The question here is which of 11 films with (010) faces that contain antimony has a surface energy of 0.431 J/m², to within 0.010 J/m². I calculated the surface energy of the candidates one after another with PBE, using VASP 6.6.1.

The following table gives the previously calculated mean nearest-neighbour distance for each candidate.

| candidate | crystal structure | film | mean nearest-neighbour distance (Å) |
|---|---|---|---|
| InSb3Te4Se2(010) | Cm | 8.4 Å | 2.7236 |
| KSb(010) | P2_1/c | 17.7 Å | 3.2145 |
| Na4VSbAs4(010) | I222 | 10.5 Å | 2.6423 |
| BiSb(010) | P2_1/m | 11.2 Å | 2.9102 |
| Al5GaSb6(010) | Cm | 13.2 Å | 2.6860 |
| Al2InSb2As(010) | Cm | 6.6 Å | 2.5841 |
| Al3Ga2Sb2As3(010) | Cm | 8.4 Å | 2.5130 |
| Al4SbAs3(010) | Cm | 6.2 Å | 2.4945 |
| Ba2AlSb(010) | Amm2 | 5.2 Å | 3.0713 |
| Ga2InSb3(010) | Imm2 | 20.2 Å | 2.7138 |
| GaIn2SbAs2(010) | Imm2 | 13.1 Å | 2.5914 |

For films with (010) faces that contain antimony, previous results indicate that the surface energy is mostly lower when the mean nearest-neighbour distance is larger. This guided my selection.

I began with Al5GaSb6(010) and found a surface energy of 0.559 J/m². The result lies above the target, which calls for a larger mean nearest-neighbour distance. I took InSb3Te4Se2(010), at 2.7236 Å, and its calculation gave 0.143 J/m². With the result too low, I selected Ga2InSb3(010), which has a smaller mean nearest-neighbour distance of 2.7138 Å. It yielded 0.426 J/m². This crystal is therefore the one I was looking for.